Our target is a volume per atom of 113.76 Å³, within 0.70 Å³, among 8 crystals of space group I4_1/amd. Candidates are calculated one at a time with PBEsol in VASP 6.6.1. The table below gives the mean atomic mass of each candidate, which is known beforehand.

```
candidate  mean atomic mass (u)
SnO2                         50
Cs                          133
Te                          128
As2Se                        76
Si                           28
PtSe2                       118
Li                            7
P                            31
```

We are guided by earlier results for crystals of space group I4_1/amd, in which a higher mean atomic mass mostly came with a larger volume per atom.

First in line is Li. Its volume per atom is 19.97 Å³. Since the value is too low, the next candidate should have a higher mean atomic mass. We chose Cs, with 133 u, and found 114.14 Å³. This is within the tolerance of the target value, so this crystal is the one we were looking for, found after two runs.